I want to find the pressure at which the lattice parameter a of TaNbMo2S8 (P-6m2) reaches 3.190 Å, within 0.002 Å, using LDA calculations in VASP. My runs have to be done at one of 0, 1, 2 and 4 GPa.

The first run, at 0 GPa, gives 3.202 Å.

Result is too high. From physics, pressure usually shortens the lattice parameters. Next I ran 1 GPa, and it gave 3.193 Å.

Closer, but not there yet. Going further in the same direction, 4 GPa gives 3.167 Å.

I picked 2 GPa, between 1 GPa and 4 GPa, because the target lies between their results. It gives 3.184 Å.

I found no setting that works. Between the adjacent settings 1 GPa and 2 GPa the result passes through 3.190 Å, but neither run is within tolerance. The nearer one is 1 GPa at 3.193 Å. Drawing a straight line between the two results, I would expect the target at roughly 1.3 GPa.